Finding a target maximum zone-centre phonon frequency without LO shift among crystals that contain titanium

Calculations with PBE in VASP 6.6.1 are used to identify which of 13 crystals that contain titanium has a maximum zone-centre phonon frequency without LO shift of 523.3 cm⁻¹, to within 20.0 cm⁻¹. They are done one candidate at a time. The table below lists the mean nearest-neighbour distance of every candidate, taken from earlier calculations.

```
candidate                  mean nearest-neighbour distance (Å)
TiPbSO2 (P4mm)                                           2.157
TiNb2N3 (I4/mmm)                                         2.149
ZrTiPb2O6 (R3m)                                          2.067
TiC (P6_3mc)                                             2.046
TiZn2Ni2Au (P4mm)                                        2.571
Mg2TiGeO6 (R3)                                           1.918
Ti3Sn (Cu3Au type)                                       2.946
BaTiO3 (cubic perovskite)                                2.177
TiZn2Ni (Heusler)                                        2.604
TiCdSbN (P3m1)                                           2.166
TiO2 (P3_221)                                            1.822
HfTiB2 (R-3m)                                            2.313
TiCo3 (Cu3Au type)                                       2.547
```

Among crystals that contain titanium, a larger mean nearest-neighbour distance has mostly been found together with a lower maximum zone-centre phonon frequency without LO shift in earlier results. The search makes use of this.

Starting with ZrTiPb2O6, the maximum zone-centre phonon frequency without LO shift is found to be 766.3 cm⁻¹. The value is above the target, which points to a larger mean nearest-neighbour distance. Accordingly, TiCo3 (mean nearest-neighbour distance 2.547 Å) is calculated and gives 282.8 cm⁻¹. According to a straight line through the last two points, the target lies at a mean nearest-neighbour distance of about 2.308 Å. The remaining candidate closest to this is HfTiB2 (2.313 Å), giving 509.9 cm⁻¹. With this value the target of 523.3 cm⁻¹ is met within the tolerance, and this crystal is taken as the one sought.